We look for the strain along [100] under uniaxial stress that brings the uniaxial stress of Ba2HfTiO6 (Pmm2) to −6.0 GPa, allowing a deviation of 0.5 GPa. Each run uses PET-OMAD-S in UPET. Keep in mind that the crystal can be computed at -2, -1, +1 and +2 % only.

Starting at −1 %, we obtain −2.8 GPa. The value so far is too high. Since more stretching needs more tensile stress, the next setting to try is −2 %, which gives −5.8 GPa. This is within the tolerance of the target, so the search ends here.